The question here is which strain along [0001] under uniaxial stress brings the volume per atom of Mg4MnO5 (R-3m) to 10.020 Å³, within 0.010 Å³. We answer it with PBE calculations in VASP 6.6.1. The choice is limited to the settings that can actually be calculated, namely -1.6, -0.8, 0, +0.8 and +1.6 %.

A first calculation at 0 % yields 9.915 Å³.

The value so far is too low. Since stretching a crystal usually gives it more volume, the next setting to try is +1.6 %, which gives 10.018 Å³.

With this result inside the tolerance, the search is complete after two runs.